Using CP2K with LDA, we look for the biaxial strain in the (010) plane at which the volume per atom of TeSe5 (C2) comes to 23.862 Å³, to within 0.080 Å³. At settings other than -3, -1.5, 0, +1.5 and +3 %, no runs can be done.

First run: 0 %, giving 24.623 Å³. Next is -3 %, chosen because stretching a crystal usually gives it more volume and the value so far is too high. It gives 23.899 Å³. The target of 23.862 Å³ is met within the tolerance, and the search is complete after two runs.